## Finding the number of layers that gives ZrSe2 (CdI2 type) a target electron affinity

Target: an electron affinity of 5.347 eV ± 0.006 eV for ZrSe2 (CdI2 type). The setting varied is number of layers, and each run is an optB86b-vdW calculation in VASP 6.6.1. The calculations use structures previously relaxed with a different method, rev-vdW-DF2. The available settings are limited to 1, 2, 3 and 4 layers.

A first calculation at 1 layer returns 5.274 eV. An undershoot at the very first run, which used the outermost setting, leaves a single direction open. Moving one step in that direction, to 3 layers, gives 5.385 eV. The target falls between 1 layer and 3 layers. A run at 2 layers, within that range, returns 5.349 eV. As this is close enough to the target of 5.347 eV, no further runs were needed.

Each run mentioned above appears in the table that follows, listed in the order in which it was carried out.

| layers | electron affinity (eV) |
|---|---|
| 1 | 5.274 |
| 3 | 5.385 |
| 2 | 5.349 |